The task is to pick from 9 crystals that contain nitrogen the one whose effective hole mass comes within 0.020 mₑ of 0.754 mₑ. Calculations with r2SCAN+rVV10 in VASP 6.6.1 are run for one candidate at a time. We start from structures that had already been relaxed with r2SCAN. Earlier calculations give the band gap of each candidate, as listed in the table below.

| candidate | band gap (eV) |
|---|---|
| Al2GaIn2N5 (I-4m2) | 1.3 |
| B6P5N (Cm) | 1.4 |
| TiZnN2 (P3m1) | 1.4 |
| Ga3AlN4 (Cm) | 2.9 |
| Al3Ga5N8 (P3m1) | 3.0 |
| Al3B5N8 (P3m1) | 4.5 |
| Hf3Ge3N8 (P-6) | 2.0 |
| AlB2N3 (I-4m2) | 3.8 |
| ScInN2 (Pmmn) | 2.2 |

To guide the choice, we use what earlier results for crystals that contain nitrogen show, namely that a larger band gap usually comes with a larger effective hole mass.

We start with ScInN2, for which the calculation gives 0.588 mₑ. We are below the target and therefore move to a larger band gap. For Ga3AlN4, at 2.9 eV, we find 0.516 mₑ. With Ga3AlN4 the value moved the wrong way, which shows that the band gap is not the only thing that matters. We carry on. Since the result is too low, we choose AlB2N3, whose band gap of 3.8 eV is larger. The calculation gives 0.754 mₑ. This crystal is therefore the one we were looking for.